# Search over pressure for a wanted mean nearest-neighbour distance of Cu6SeS5 (P3m1)

The mean nearest-neighbour distance of Cu6SeS5 (P3m1) is to reach 2.230 Å within 0.001 Å. The pressure needed is found by calculations with PBE in VASP. Of all settings, only 0, 1.5, 3 and 4.5 GPa can be used for runs.

Run 1 at 0 GPa: 2.242 Å.

The value so far is too high. Since pressure usually brings the atoms closer together, the next setting is 1.5 GPa, which gives 2.231 Å.

The search is complete after two runs, as this result lies within tolerance.